The task is to find, among 14 films that contain fluorine, a crystal whose ionisation energy is 8.479 eV within 0.100 eV. Each candidate is computed in turn with PBEsol in the unnamed plane-wave code. Before starting, we collect the mean nearest-neighbour distance of each candidate from earlier calculations in a table.

| candidate | crystal structure | film | mean nearest-neighbour distance (Å) |
|---|---|---|---|
| Cs2NF(100) | Imm2 | 7.4 Å | 2.55 |
| Ca6Pb4S5F10(11-20) | – | 10 Å, Pb at the surface | 2.37 |
| InF3(11-20) | R-3c | 5.4 Å | 2.00 |
| SrF2(110) | – | 8 Å, Sr at the surface | 2.41 |
| Ca2PbF6(10-10) | P-3m1 | 6.8 Å | 2.23 |
| KF(001) | rock salt | 10.6 Å | 2.62 |
| SrGeF6(110) | Fm-3m | 5.9 Å | 1.87 |
| LiF(110) | rock salt | 4.3 Å | 1.95 |
| K2SiF6(110) | Fm-3m | 8.6 Å | 1.94 |
| RbSrCO3F(11-20) | P-6m2 | 10.5 Å | 1.84 |
| MnNiF6(11-20) | R-3 | 12.4 Å | 1.81 |
| PbClF(100) | P4/nmm | 10.2 Å | 2.59 |
| LiAgF4(001) | P2_1/c | 4.0 Å | 1.87 |
| ZnSnF6(10-10) | R-3 | 7.6 Å | 1.93 |

To guide the choice, we use a trend from earlier results for films that contain fluorine: those with a larger mean nearest-neighbour distance mostly have a lower ionisation energy.

1. Starting with K2SiF6(110), the calculation gives an ionisation energy of 8.306 eV.
2. To bring the value up, the next candidate has a smaller mean nearest-neighbour distance: ZnSnF6(10-10) (1.93 Å). It returns 8.516 eV.

With this crystal the search ends after two runs.